The aim is to find the biaxial strain in its plane at which the band gap of Bi2S3 (single layer) reaches 1.234 eV, within 0.020 eV. Calculations with PBEsol in VASP 6.6.1 answer this. The search is restricted to -2, -1, 0, +1 and +2 %, since runs are possible at these settings alone.

At +1 %, the result is 0.935 eV. Since the value is too low and one run gives no direction, the next run is at 0 %. It yields 1.029 eV. A straight line through the last two runs reaches the target at about -2.2 %. The nearest available setting is -2 %, which gives 1.220 eV. This value is within the tolerance. The search ends after three runs.